Which of these 14 films that contain chlorine reaches an electron affinity of 3.12 eV, to within 0.10 eV? To find out, we run PBEsol calculations in VASP 6.6.1, one crystal after another. Each candidate's mean nearest-neighbour distance is known from previous calculations and is listed below.

```
candidate	crystal structure	film	mean nearest-neighbour distance (Å)
CsAgCl2(001)	–	11 Å, Ag at the surface	2.739
Ag2BrCl(11-20)	R-3m	7.9 Å	2.630
Li3ICl2(110)	I4/mmm	5.5 Å	2.493
RbK2Cl3(110)	I4/mmm	9.5 Å	3.123
Na2CdCl4(010)	Pbam	17.7 Å	2.641
RbBa2PCl2(11-20)	P-6m2	8.9 Å	3.064
Ge3Cl(111)	–	10 Å, H-capped, Cl at the surface	2.303
Cs2HfCl6(110)	Fm-3m	10.9 Å	2.680
Cs2TiCl6(111)	Fm-3m	11.8 Å	2.608
Cu2BrCl(010)	Pmc2_1	6.6 Å	2.273
LiAgCl2(11-20)	R3m	6.0 Å	2.345
CsCl(110)	CsCl type	11.5 Å	3.475
ZnCl2(100)	Pna2_1	12.8 Å	2.210
CdCl2(001)	Pnnm	5.8 Å	2.434
```

The search draws on a trend seen in earlier results for films that contain chlorine: a larger mean nearest-neighbour distance mostly comes with a smaller electron affinity.

First up is Na2CdCl4(010). The calculation gives an electron affinity of 3.35 eV.

Too high, so we pick a candidate with a larger mean nearest-neighbour distance. Cs2HfCl6(110) has 2.680 Å and gives 3.09 eV.

This is the crystal we were looking for, and the search ends here.